For WMoSe4 (P-6m2) I look for the biaxial strain in the (0001) plane that brings the band gap to 1.98 eV, give or take 0.01 eV, using PBEsol0 in PySCF. I did not relax the structures with the method used for these numbers. They were relaxed with rev-vdW-DF2 first. My calculations are restricted to -0.8, 0, +0.8 and +1.6 %, so the answer has to come from those runs.

I start at +0.8 %, which gives 2.01 eV. Too high. With a single run I cannot tell the direction, so I make a second run at 0 %, which gives 2.03 eV. The linear estimate from the last two runs is about +2.00 %. Nearest setting available: +1.6 %. Result: 1.94 eV. Search finished with no setting inside the tolerance. +0.8 % and +1.6 % sit next to each other and their results enclose 1.98 eV. The better of the two is +0.8 %, giving 2.01 eV. A straight line through both results crosses 1.98 eV at about +1.14 %.